Which biaxial strain in the (0001) plane gives Si3Ge3N8 (P-6) the wanted density

We look for the biaxial strain in the (0001) plane that brings the density of Si3Ge3N8 (P-6) to 4.24 g/cm³ (tolerance 0.01 g/cm³), calculating with PBEsol in VASP 6.6.1. Only the settings -1.2, 0, +1.2 and +2.4 % are available for runs.

The first run, at −1.2 %, gives 4.40 g/cm³. So far the result is too high. It is known that stretching a crystal usually lowers its density, so +1.2 % is the next setting to try. It gives 4.24 g/cm³. This is within the tolerance, so the search ends.